Question: which of 13 crystals of three elements reaches a volume per atom of 21.38 Å³, within 1.00 Å³? I answer it one calculation at a time, with PET-OMat-S in UPET. The mean atomic mass is known in advance for all candidates:

| candidate | mean atomic mass (u) |
|---|---|
| HfNb2N3 (I4/mmm) | 67.7 |
| ScInN2 (R-3m) | 46.9 |
| Zr5AgSb3 (P6_3/mcm) | 103.3 |
| HfFeGe (P-62m) | 102.3 |
| CsKTe3 (Cmc2_1) | 111.0 |
| GaAlAs2 (Pmc2_1) | 61.6 |
| Rb3TaSe4 (I-42m) | 94.2 |
| NbAl3C4 (Cmmm) | 27.7 |
| Fe2CoSi (P4/mmm) | 49.7 |
| TiTaSi4 (Pmma) | 56.9 |
| TiFeO3 (Cmcm) | 30.3 |
| PbTiO3 (cubic perovskite) | 60.6 |
| Cd3SeS2 (P-3m1) | 80.1 |

Earlier results for crystals of three elements show that those with a higher mean atomic mass mostly have a larger volume per atom. I use this to choose candidates.

Rb3TaSe4 comes first. It gives 46.86 Å³.

That is above the target. Next is TiFeO3, with a lower mean atomic mass of 30.3 u. Result: 10.24 Å³.

The last two results, joined by a straight line, point to a mean atomic mass of about 49.7 u. I pick Fe2CoSi, at 49.7 u, and get 11.18 Å³.

That is below the target. Next is Cd3SeS2, with a higher mean atomic mass of 80.1 u. Result: 21.78 Å³.

This crystal meets the target. Done after four runs.